This search runs through 10 crystals that contain lead one at a time, calculating the formation energy with RPA@r2SCAN in VASP, until one gives −0.421 eV/atom within 0.050 eV/atom. All calculations start from structures relaxed earlier with r2SCAN. The candidates and their known mean atomic masses:

| candidate | structure | mean atomic mass (u) |
|---|---|---|
| SrPb3O4 | Pm-3m | 96.7 |
| Mg2PbS3 | P-3m1 | 58.7 |
| PbSe | rock salt | 143.1 |
| PbS | rock salt | 119.6 |
| Pb2SeS | P-4m2 | 131.4 |
| BaPb2 | CdI2 type | 183.9 |
| SrPb2 | CdI2 type | 167.3 |
| Sr3PbO4 | Pm-3m | 66.8 |
| PbSe | CsCl type | 143.1 |
| ZrPbN2 | R-3m | 81.6 |

Previous results on crystals that contain lead indicate that the formation energy is mostly higher when the mean atomic mass is higher. This trend directs the search. Run 1: PbSe (rock salt), with a formation energy of −0.638 eV/atom. Too low. A crystal with a higher mean atomic mass is chosen, SrPb2 (167.3 u), and gives −0.410 eV/atom. This matches −0.421 eV/atom within the tolerance. The search ends here.